At which biaxial strain in the (100) plane does the density of IrWO6 (P4/mmm) come to 7.307 g/cm³, within 0.009 g/cm³? Calculations with PET-MAD-S 1.6 in UPET 0.3.1 are used to answer this. Calculations are available only at the following settings: -1, -0.5, 0, +0.5 and +1 %.

Starting at 0 %, the result is 7.290 g/cm³. As the result to date is too low, and because stretching a crystal usually lowers its density, the search moves to -0.5 %. This gives 7.335 g/cm³. Between the adjacent settings -0.5 % and 0 % the result passes through the target of 7.307 g/cm³, but neither value is within the tolerance, so no setting is found. Of the two, 0 % comes closest, at 7.290 g/cm³. By linear interpolation the target corresponds to approximately -0.19 %.